Calculations with PET-MAD-S 1.6 in UPET were run on one candidate at a time to find which of 9 crystals that contain scandium had a formation energy of -0.3281 eV/atom, within 0.0500 eV/atom. The candidates and their known mean atomic mass were as follows.

| candidate | structure | mean atomic mass (u) |
|---|---|---|
| YScAg2S4 | Cmm2 | 59.7 |
| Y2Sc3Al2InN8 | Pm | 37.1 |
| Sc3In | Cu3Au type | 62.4 |
| ScInN2 | P-1 | 46.9 |
| Y2Sc2GaN5 | I4/mmm | 40.7 |
| ScAl2BN4 | Pm | 20.7 |
| ScAgC2 | P4/nmm | 44.2 |
| ScInAg2 | Heusler | 93.9 |
| Sc2TaSbN4 | P-6m2 | 56.1 |

Earlier results for crystals that contain scandium showed that those with a higher mean atomic mass mostly had a higher formation energy. This guided the choice of candidates.

ScInN2 was calculated first and gave -1.0635 eV/atom. The result was below the target, so the next candidate had a higher mean atomic mass. This was Sc3In (62.4 u), which gave -0.3437 eV/atom. Its result lay close enough to the target of -0.3281 eV/atom, so this was the crystal that was looked for.